## Screening crystals of three elements by band gap

Calculations with PBE+D3(BJ) in SIESTA are run on one candidate at a time to find which of 10 crystals of three elements has a band gap of 0.95 eV, within 0.20 eV.

Earlier calculations supply the volume per atom of the candidates, and the table below gathers these values.

```
candidate  structure  volume per atom (Å³)
SiP2O7        P2_1/c                   9.6
CsSb2Se4         P-1                  30.5
Mg2AsCl         P3m1                  22.8
Mg2SiO4       spinel                   9.5
Ga8As3P5          Pm                  21.6
Mg3ZnO4         Cmmm                   9.6
Na2CO3      P6_3/mmc                  12.2
Ga3InO6           R3                  10.8
AlIn2Sb3       I-4m2                  33.1
MgSiP2        Pna2_1                  20.8
```

Among crystals of three elements, earlier results indicate that a larger volume per atom mostly goes with a smaller band gap, so the search was steered by the volume per atom of each candidate.

The search begins with Mg2AsCl, and the calculation gives 1.37 eV.

That result is too high, so the next candidate is a crystal with a larger volume per atom: CsSb2Se4, whose volume per atom is 30.5 Å³. It gives 0.82 eV.

This crystal is therefore the one the search was looking for, found after two runs.